### Selection of a crystal with a target formation energy from crystals that contain indium

A formation energy of -0.297 eV/atom, within 0.030 eV/atom, was sought among 11 crystals that contain indium by calculating one candidate at a time with PBE in SIESTA.

Values of the mean nearest-neighbour distance, obtained in earlier calculations, are available for all candidates and are listed below.

```
candidate       structure  mean nearest-neighbour distance (Å)
InAgSn               P3m1                                3.016
In3Cu5O4             C2/m                                2.006
Ga4In4Sb3As3P2         C2                                2.582
AlInBN3              P2_1                                1.751
Al2GaIn5P8           Fmm2                                2.467
InCu4               P-6m2                                2.621
Ga4InSb2P3             Cm                                2.486
Al5In3Bi2Sb4P2         Cm                                2.615
In3Bi2P              P3m1                                2.785
ScGaInN3             P3m1                                2.238
AlGaInSb3              Cm                                2.727
```

In the search, use was made of the tendency, seen in earlier results for crystals that contain indium, of a larger mean nearest-neighbour distance to go mostly with a higher formation energy.

The search was begun with AlGaInSb3, for which -0.154 eV/atom was obtained. A crystal with a smaller mean nearest-neighbour distance was needed after this high value, and Ga4In4Sb3As3P2, at 2.582 Å, was calculated, giving -0.202 eV/atom. Drawing a straight line through the last two results gives a mean nearest-neighbour distance of about 2.295 Å. Calculation of ScGaInN3, the nearest remaining candidate at 2.238 Å, yielded -0.674 eV/atom. A straight line through the last two results indicates a mean nearest-neighbour distance near 2.513 Å. Among those left, Ga4InSb2P3 (2.486 Å) is nearest and gave -0.244 eV/atom. According to a linear estimate, a mean nearest-neighbour distance of about 2.455 Å is required. The nearest candidate left is Al2GaIn5P8, at 2.467 Å, which gave -0.347 eV/atom. The search for a crystal with a target of -0.297 eV/atom ended without success. It was inferred from the results and from the guiding rule that the mean nearest-neighbour distance of such a crystal should lie between 2.467 Å and 2.486 Å. No untried candidate was available in this range, and the closest result recorded was Al2GaIn5P8's, at -0.347 eV/atom.